## Searching crystals of space group Imm2 for a wanted mean nearest-neighbour distance

Using r2SCAN in VASP 6.6.1, we calculate the mean nearest-neighbour distance of 13 crystals of space group Imm2 one by one until we find a mean nearest-neighbour distance of 2.6446 Å within 0.0300 Å.

For each candidate we already have the mean atomic mass, which is shown here.

| candidate | mean atomic mass (u) |
|---|---|
| HfSi2SnO8 | 40.1 |
| AlGa4Sb5 | 91.5 |
| GaIn4As5 | 90.4 |
| In8Sb6AsP | 109.7 |
| GaIn2SbN2 | 74.9 |
| GeSb2Te3Se | 111.1 |
| CsRbSnI5Cl | 111.9 |
| Ga3As2N | 62.2 |
| HfTiSn2O8 | 49.3 |
| Zr4NbC3N2 | 52.2 |
| GeBi2Te2S2 | 115.7 |
| TiTaVB3 | 52.0 |
| SrCaSn2O6 | 46.1 |

Previous results for crystals of space group Imm2 indicate that the mean nearest-neighbour distance is mostly larger when the mean atomic mass is higher. That helps us choose among the candidates.

The first candidate is CsRbSnI5Cl, and its mean nearest-neighbour distance comes out as 3.0514 Å.

The value exceeds the target, so GaIn2SbN2, with a lower mean atomic mass of 74.9 u, comes next and gives 2.1555 Å.

Drawing a straight line through the last two results, we expect the target at a mean atomic mass of roughly 95.1 u. We take AlGa4Sb5 (91.5 u) and obtain 2.6577 Å.

We have found the crystal we were looking for, after three runs.